# Selection of a crystal by maximum zone-centre phonon frequency without LO shift from crystals of two elements

This search runs through 11 crystals of two elements one at a time, calculating the maximum zone-centre phonon frequency without LO shift with CHGNet 0.3.0 in the chgnet package, until one gives 171.5 cm⁻¹ within 20.0 cm⁻¹. The following table gives the mean atomic mass of each candidate, known before the search.

| candidate | mean atomic mass (u) |
|---|---|
| ZnIn (WC type) | 90 |
| Ga2Au (antifluorite) | 112 |
| SiC (wurtzite) | 20 |
| Si7Ge (Amm2) | 34 |
| NbC (rock salt) | 52 |
| ZnSe (zinc blende) | 72 |
| MoP (WC type) | 63 |
| TiO2 (rutile) | 27 |
| Sn6O (P-31m) | 104 |
| Ag3Pt (Cu3Au type) | 130 |
| AlCo (CsCl type) | 43 |

The search is guided by earlier results for crystals of two elements, in which a higher mean atomic mass mostly came with a lower maximum zone-centre phonon frequency without LO shift.

For Sn6O, the first candidate, the maximum zone-centre phonon frequency without LO shift is 123.4 cm⁻¹. Below target, so the next candidate is ZnIn, with a lower mean atomic mass of 90 u. It gives 118.4 cm⁻¹. The result for ZnIn runs against the expected trend. The mean atomic mass does not fully determine the outcome. Further candidates follow. Since the value is below the target, the search moves to a lower mean atomic mass. ZnSe, at 72 u, yields 159.9 cm⁻¹. The crystal meets the criterion, so no further candidate is needed. Total: three runs.